**Tuning the lattice parameter a of AlBP2 (C2/m) by share of P replaced by Ge**

Using PBEsol in VASP, I searched for the share of P replaced by Ge at which AlBP2 (C2/m) has a lattice parameter a of 12.06 Å, within 0.02 Å. My runs can be set up at 0, 6.25, 12.5 and 25 % and nowhere else.

At 12.5 %, the first run gives 12.00 Å.

The value is too low. With a single run the direction is not yet clear, so I tried 25 % next, which gives 12.10 Å.

I stopped without a setting that matches. The target, 12.06 Å, falls between the results at 12.5 % and 25 %, which are adjacent, and neither is close enough. The nearest result belongs to 25 % and is 12.10 Å. Joining the two results by a straight line, I estimate that 12.06 Å would be reached at about 20.0 %.